This search asks at which biaxial strain in the (0001) plane the band gap of Ga3InS4 (P3m1) reaches 1.19 eV, within 0.03 eV. vdW-DF-cx calculations in SIESTA 5.4.2 answer it. The crystal structures come from an earlier relaxation with r2SCAN+D3(BJ). The data set contains runs at -1, 0, +1 and +2 % only.

The first run, at 0 %, gives 1.41 eV.

Since the value is too high and one run gives no direction, the next run goes to +2 %. It returns 0.96 eV.

A straight line through the two latest runs hits the target at roughly +1.0 %. At +1 %, the nearest available setting, the result is 1.18 eV.

This value falls within the tolerance of the target, so the search ends here after three runs.